This report follows a search among 14 point defects in crystals that contain barium. The target is a maximum gap near the Fermi level of 4.1 eV within 0.1 eV, and we calculate each candidate with PBEsol in GPAW 26.7.0.

Earlier calculations give the change in volume per atom for each candidate, as the table lists.

\begin{tabular}{lrrr}
\hline
candidate & crystal structure & defect & change in volume (\%) \\
\hline
BaNa4S2I2 & P4/mmm & 25\% Te & -0.8 \\
BaI2 & P-62m & S-doped, cell of 27 atoms & -2.1 \\
BaIF & P4/nmm & 25\% S & -2.0 \\
BaZrO3 & cubic perovskite & K-doped, cell of 35 atoms & -0.1 \\
BaSrTi2O6 & Amm2 & 8.33\% F & 0.6 \\
BaSnO2 & P4mm & 25\% In & 2.8 \\
Ba2ZrHfO6 & P4/mmm & Ni-doped, cell of 40 atoms & -2.8 \\
Ba2BrClF2 & P4mm & O-doped, cell of 24 atoms & -0.8 \\
K3BaSe2Cl & P4/mmm & I-doped, cell of 28 atoms & 2.1 \\
BaZr2PbO6 & Pmm2 & 16.7\% F & 1.0 \\
Ba2TiSnO6 & Fm-3m & Sb-doped, cell of 40 atoms & 2.4 \\
BaCu2S2 & I4/mmm & Rb-doped, cell of 25 atoms & 0.5 \\
BaTiO3 & P4mm & 25\% Mg & 1.6 \\
BaCl2 & Pnma & 25\% La & -4.1 \\
\hline
\end{tabular}

Earlier results for point defects in crystals that contain barium show that those with a larger change in volume per atom mostly have a smaller maximum gap near the Fermi level, and this guides the choice.

The search begins with BaZr2PbO6 with 16.7% F. Its maximum gap near the Fermi level is 2.2 eV. We are below the target and move to a smaller change in volume per atom: S-doped BaI2, at -2.1 %, yields 2.0 eV. This time the rule of thumb fails: S-doped BaI2 moves the result away from the target. We keep in mind that change in volume per atom is not all that counts and go on. To bring the value up, we take BaCl2 with 25% La, a crystal with a smaller change in volume per atom of -4.1 %. The result is 4.1 eV. The result identifies this crystal as the one sought, which completes the search.